It was to be found at which pressure the volume per atom of SnPbO3 (cubic perovskite) comes to 14.0 Å³, within 0.1 Å³. For this, calculations were run with PBE in CP2K 2026.2. No runs can be made at settings other than 0, 3, 6 and 9 GPa.

A value of 14.3 Å³ was obtained from the first run, at 0 GPa. So far the value is too high. The next setting, 6 GPa, was picked on the side indicated by the fact that pressure lowers the volume per atom, and it gave 13.7 Å³.

A straight line through the last two results gives about 3.0 GPa for the target. The nearest available setting is 3 GPa, which gave 14.0 Å³. This lies within the tolerance, and the search was stopped after three runs.